## Searching crystals that contain silicon for a wanted minimum direct gap

We looked for a crystal among 9 crystals that contain silicon whose minimum direct gap is 0.8 eV, with a tolerance of 0.1 eV. Each candidate was calculated in turn with WC in GPAW. The geometries were relaxed first, using r2SCAN, and then kept fixed for these calculations. The known mean atomic mass values of the candidates are these:

```
candidate            mean atomic mass (u)
Si9Pb (I-4)                         46.00
YNbSiGeO8 (I-4m2)                   34.21
MgCu2SiSe4 (Pmn2_1)                 61.92
Si5Sn (I-4m2)                       43.19
Si5Ge (I-4m2)                       35.51
ZrSi2GeO8 (Imm2)                    29.00
TiSiC2 (P3m1)                       24.99
SiGeO4 (P-3m1)                      27.45
LiSi2N3 (Cmc2_1)                    17.52
```

Among crystals that contain silicon, earlier results show that a smaller minimum direct gap is mostly found where the mean atomic mass is higher. This guided our choice.

For Si9Pb, our first candidate, we get a minimum direct gap of 1.0 eV. The result is too high. MgCu2SiSe4, with a mean atomic mass of 61.92 u, is a candidate with a higher mean atomic mass, and it gives 0.8 eV. So this is the crystal we were looking for.